Question: at which share of Ti replaced by Zr does the volume per atom of HfTi3O8 (C2/m) reach 12.02 Å³, within 0.09 Å³? Calculations with PBEsol in Quantum ESPRESSO answer it. The accessible settings are limited to 0, 33.3, 66.7 and 100 %.

At 0 % the first run gives 10.85 Å³. The value from the first run, taken at an end of the range, is too low. This leaves the settings on one side only, and 66.7 % comes next, giving 12.03 Å³. This lies within the tolerance of the target, so no further run is needed. Total: two runs. By interpolation, the setting for exactly 12.02 Å³ is about 66.1 %.